The birefringence of ZnS (P6_3mc) should come to -0.014, within 0.002. The biaxial strain in the (0001) plane that achieves this is sought with PBEsol in VASP. The available settings are -0.75, 0, +0.75 and +1.5 %, and nothing in between can be run.

At 0 %, the first result is 0.012.
The value exceeds the target. To find the direction, a second run is made at +0.75 %. Result: -0.001.
The last two results, joined by a straight line, point to about +1.50 %. At +1.5 %, the closest setting, the value is -0.013.
Here the search ends, since the result is within the tolerance.